Which of 12 crystals of space group P4/mmm that contain oxygen has a bulk modulus of 176.3 GPa, within 4.0 GPa? Candidates are calculated one at a time with SevenNet-0 in SevenNet. The table below collects the mean nearest-neighbour distance of each candidate, known from previous calculations.

```
candidate   mean nearest-neighbour distance (Å)
Ba2ZrPbO6                                 2.314
SrSnSO2                                   2.339
Ca2TiSnO6                                 2.130
Ca2SnPbO6                                 2.218
LaYCr2O6                                  2.097
K2TiWO6                                   2.106
MoTeO6                                    1.912
CsLaSn2O6                                 2.236
NaPbO2                                    2.281
BaFeCO2                                   2.144
CaNb2PbO6                                 2.182
Cs2LuTa2O8                                2.294
```

For crystals of space group P4/mmm that contain oxygen, past results show a larger mean nearest-neighbour distance usually together with a lower bulk modulus. Candidates are picked accordingly.

First candidate: BaFeCO2, with a bulk modulus of 113.9 GPa.

The result lies below the target, so the search moves to a smaller mean nearest-neighbour distance. MoTeO6, at 1.912 Å, gives 174.1 GPa.

This is the crystal we were looking for, so the search stops here.